This section records a search among 11 single layers for one with an electron affinity of 4.2 eV, with a tolerance of 0.1 eV. Candidates are calculated one after another with HSE06+D3(BJ) using the unnamed plane-wave code. The geometries were taken from an earlier relaxation with r2SCAN+D3(BJ). Earlier calculations provide the band gap of every candidate, as listed in the following table.

| candidate | band gap (eV) |
|---|---|
| Hf2Te3S | 0.30 |
| Al2GaTe3 | 2.39 |
| Nb3ReSe8 | 0.57 |
| Ge3As2P | 2.31 |
| HfTi2Se6 | 0.50 |
| In2Bi2Sb2Te9 | 0.73 |
| TiGeTe6 | 0.81 |
| GeBiTe3 | 1.63 |
| Sn2O3 | 2.86 |
| Pt2Sn3S10 | 2.59 |
| ScSiSe3 | 2.18 |

In earlier results for single layers, a smaller electron affinity was mostly found where the band gap was larger. This relation, limited to single layers, is used to select candidates.

The search starts with Ge3As2P, which gives 3.6 eV.

The value is too low. A crystal with a smaller band gap is taken next, GeBiTe3 (1.63 eV), and gives 4.0 eV.

The result is below the target, which points to a crystal with a smaller band gap. TiGeTe6, whose band gap is 0.81 eV, gives 4.2 eV.

This is the crystal sought, as its value is close enough to 4.2 eV.